Which biaxial strain in the (110) plane gives KLaZrSnO6 (I-4) the wanted volume per atom

Using PBEsol in VASP, I searched for the biaxial strain in the (110) plane at which KLaZrSnO6 (I-4) has a volume per atom of 13.651 Å³, to within 0.030 Å³. The available runs cover -2, -1, 0, +1 and +2 % and nothing in between.

The run at 0 % comes out at 13.461 Å³. At this point the value was too low, and it is known that stretching a crystal usually gives it more volume. Following that, I tried +2 %, which gave 13.816 Å³. The linear estimate from the last two points is +1.1 %. I take +1 % as the nearest available setting. It gives 13.637 Å³. That is within the tolerance, so I ended the search here after three runs.

For reference, here are all the runs from this entry, in the order they were made.

| strain (%) | volume per atom (Å³) |
|---|---|
| 0 | 13.461 |
| 2 | 13.816 |
| 1 | 13.637 |